The task is to locate the biaxial strain in the (001) plane for which the mean nearest-neighbour distance of HfTiW2O8 (Cmm2) equals 1.9859 Å, with a tolerance of 0.0009 Å. All runs use PBE in VASP 6.6.1. Calculations are available only at -1.5, -0.75, 0, +0.75 and +1.5 %, so the question can be answered only for these settings.

For the first run, at 0 %, the value obtained is 1.9897 Å. Given that stretching a crystal usually moves its atoms apart, and that the present value is too high, the setting -1.5 % follows. Its result is 1.9816 Å. A straight line through the last two runs reaches the target at about -0.70 %. The nearest available setting is -0.75 %, which gives 1.9853 Å. With this value inside the tolerance, no further runs are needed.

In order of execution, the runs are summarized in the table below.

```json
[
  {"strain (%)": 0, "mean nearest-neighbour distance (Å)": 1.9897},
  {"strain (%)": -1.5, "mean nearest-neighbour distance (Å)": 1.9816},
  {"strain (%)": -0.75, "mean nearest-neighbour distance (Å)": 1.9853}
]
```